A search is made among 11 crystals of space group P-6m2 that contain nitrogen for a lattice parameter a of 2.7003 Å, within 0.0200 Å. One candidate at a time is calculated, with LDA in CP2K.

Known in advance for all candidates is the mean atomic mass, given in the following table.

| candidate | mean atomic mass (u) |
|---|---|
| AlB3N4 | 14 |
| Mg2MoN2F | 32 |
| AlP5N6 | 22 |
| BN | 12 |
| Mg2MoBrN2 | 42 |
| ZnSnN2 | 53 |
| Al6PN5 | 22 |
| ZnSiN2 | 30 |
| ZnGeN2 | 42 |
| B4PN3 | 15 |
| AlPN2 | 21 |

Previous results for crystals of space group P-6m2 that contain nitrogen indicate that a higher mean atomic mass mostly comes with a larger lattice parameter a. Candidates were chosen with this in mind. The search starts with Mg2MoBrN2, for which a lattice parameter a of 3.0389 Å is obtained. The value lies above the target. A lower mean atomic mass is therefore sought, and AlP5N6, at 22 u, gives 2.8818 Å. To bring the result down, BN is calculated next, with a lower mean atomic mass of 12 u. It gives 2.4901 Å. A straight line through the last two results puts the target at a mean atomic mass of about 17 u. Of those left, B4PN3 comes nearest (15 u) and gives 2.7008 Å. This crystal matches the target, so the search is stopped. Total: four runs.